We look for the crystal among 10 crystals that contain bismuth whose minimum direct gap is 2.5 eV, within 0.2 eV, and calculate the minimum direct gap of one candidate at a time with HSE06 in VASP 6.6.1. The following table reports the mean nearest-neighbour distance of each candidate as known from earlier calculations.

```
candidate  structure  mean nearest-neighbour distance (Å)
Ga4BiAs3       P-43m                               2.5100
AgBiSe2          R3m                               2.6982
InBiO3            Cm                               2.0867
CsNa2Bi      Heusler                               3.5434
Ge2Bi2Te5         Cm                               2.8404
BiO2            C2/c                               2.0966
Li3BiO4        I-43m                               2.0031
Pb2Bi2O7       Fd-3m                               2.2074
AlBiO3            Cm                               1.9035
Si2Bi2O7       Fd-3m                               1.9296
```

Earlier results indicate that, within crystals that contain bismuth, the minimum direct gap is mostly smaller where the mean nearest-neighbour distance is larger. This trend guides the selection. First in line is Li3BiO4, with a calculated minimum direct gap of 2.9 eV. Since the value is too high, the search moves to BiO2, whose mean nearest-neighbour distance is larger at 2.0966 Å. Its result is 2.6 eV. With this result, the search has found the crystal it looks for.